Which of 11 crystals that contain oxygen has an effective electron mass of 1.05 mₑ, within 0.04 mₑ? The effective electron mass is determined for one candidate at a time with VASP 6.6.1 using r2SCAN. Previous calculations have established the minimum direct gap for each candidate, and the table that follows gathers these results.

\begin{tabular}{lrr}
\hline
candidate & structure & minimum direct gap (eV) \\
\hline
ScAlO3 & I4/mcm & 3.2 \\
ScAlO3 & R3c & 5.4 \\
NbAlO4 & Pbcn & 3.3 \\
VCu3O4 & I-42m & 0.6 \\
La2LuTaO7 & Cmmm & 3.5 \\
Sc3AlCd2O8 & R-3m & 3.1 \\
BaSc2TiO6 & R32 & 2.5 \\
CsLaSb2O7 & P4/mmm & 0.8 \\
La2ScAl3O9 & Cmmm & 2.9 \\
SrCaGaSbO6 & I-4 & 2.6 \\
AlGaO3 & I4/mcm & 1.1 \\
\hline
\end{tabular}

Among crystals that contain oxygen, earlier results indicate that a larger minimum direct gap mostly goes together with a larger effective electron mass, which served as a guide in selecting the next candidate.

The first calculation, for VCu3O4, returns 0.59 mₑ.

Since the target is undershot, the next candidate is AlGaO3, whose minimum direct gap is larger at 1.1 eV, and it returns 0.21 mₑ.

Contrary to the guiding rule, the result for AlGaO3 lies further from the target, so factors other than the minimum direct gap also play a part. As the result falls short of the target, the search turns to a crystal with a larger minimum direct gap, namely SrCaGaSbO6 (2.6 eV), and obtains 0.33 mₑ.

The value lies below the target, which points to a candidate whose minimum direct gap is larger. For NbAlO4, with 3.3 eV, the result is 1.04 mₑ.

The calculation for NbAlO4 gives 1.04 mₑ, which meets the target, so four runs suffice.